This search runs through 10 films that contain sulfur one by one. It stops at an electron affinity of 3.7 eV, within 0.1 eV. All calculations use r2SCAN in VASP.

Known values of the band gap, from earlier calculations, are as follows:

| candidate | crystal structure | film | band gap (eV) |
|---|---|---|---|
| Pb5Se2S3(010) | Immm | 6.1 Å | 1.87 |
| Na4SeS(101) | P4/mmm | 3.8 Å | 2.73 |
| MgHg2S3(11-20) | P3m1 | 4.1 Å | 2.17 |
| Ag2SO4(010) | Fddd | 5.7 Å | 1.89 |
| ZrHfS4(100) | I-4m2 | 5.1 Å | 1.63 |
| BaLi2GeS4(100) | I-42m | 6.7 Å | 3.14 |
| Hg3TeS2(11-20) | P3m1 | 4.4 Å | 1.52 |
| ZnPbSeS(10-10) | P6_3mc | 10.2 Å | 1.44 |
| Cd4TeS3(11-20) | R-3m | 3.9 Å | 1.41 |
| MgCdS2(11-20) | P3m1 | 12.2 Å | 2.81 |

The choice is guided by earlier results for films that contain sulfur. There, a larger band gap usually means a smaller electron affinity.

The first candidate is BaLi2GeS4(100). Its electron affinity comes out at 3.2 eV. The value lies below the target. A candidate with a smaller band gap is needed. MgCdS2(11-20), at 2.81 eV, gives 3.7 eV. This crystal fits the requirement. No further candidates are needed.